# Searching among crystals of three elements for a chosen shear modulus

The aim of this search is to find which of 10 crystals of three elements has a shear modulus of 28.60 GPa, within 4.00 GPa. The shear modulus is calculated with PET-MAD-S 1.6 in UPET 0.3.1 for one candidate at a time. Earlier calculations provide the mean nearest-neighbour distance of each candidate, and the table below summarises them.

| candidate | mean nearest-neighbour distance (Å) |
|---|---|
| ZrHf3N4 (Cmmm) | 2.2587 |
| NaMgF3 (Cmcm) | 2.0412 |
| ZrTa3C2 (C2/m) | 2.2026 |
| Ti2AlAg (P3m1) | 2.8051 |
| AlIn2N3 (Immm) | 2.1625 |
| In5As4P (R3m) | 2.6147 |
| Al3InSb4 (P-4m2) | 2.6973 |
| Hf2VN3 (P-3m1) | 2.1804 |
| HfTiH4 (R-3m) | 1.9517 |
| TaVSi (P3m1) | 2.5282 |

Earlier results suggest a useful rule for crystals of three elements: where the mean nearest-neighbour distance is larger, the shear modulus is mostly lower. The search followed this rule in choosing candidates.

1. The search begins with Al3InSb4, for which the calculation gives 24.46 GPa.
2. The value falls short of the target, and the search therefore moves to a smaller mean nearest-neighbour distance. For In5As4P, with a mean nearest-neighbour distance of 2.6147 Å, the result is 24.64 GPa.

This value meets the target within the tolerance, so this crystal is the one being looked for.